In this example we search among 12 crystals of space group C2/m. The goal is a formation energy of -0.38 eV/atom, within 0.09 eV/atom. We run r2SCAN calculations in VASP, one candidate after another.

Earlier calculations give the volume per atom of each candidate. The table below lists these values.

```
candidate   volume per atom (Å³)
CdPb4Te5                    33.5
TaAs2                       18.1
Zr2Ti3N5                    10.6
NbCuSe3                     23.5
In2Ni3Sb2                   18.0
Mg6Te5Se                    25.3
HfNbN2                      11.2
HgPb4Te5                    33.7
ZrHfNb2S8                   21.6
LaY5Ta2O14                  13.4
Sn6Te2Se3S                  28.5
MgZnSiO4                    10.5
```

We can use earlier results for crystals of space group C2/m. In these, a larger volume per atom usually comes with a higher formation energy. So the volume per atom helps us choose.

1. Our first choice is NbCuSe3. For it we obtain -0.50 eV/atom.
2. This falls short of the target. Next we look for a larger volume per atom. We take Mg6Te5Se, whose volume per atom is 25.3 Å³. It yields -1.05 eV/atom.
3. With Mg6Te5Se, we got further from the target. The rule of thumb did not work here. Other things besides the volume per atom matter. The search goes on. Since the result is too low, the next candidate has a larger volume per atom: Sn6Te2Se3S, at 28.5 Å³, giving -0.34 eV/atom.

That is a match. The crystal meets the target of -0.38 eV/atom, and the search ends after three runs.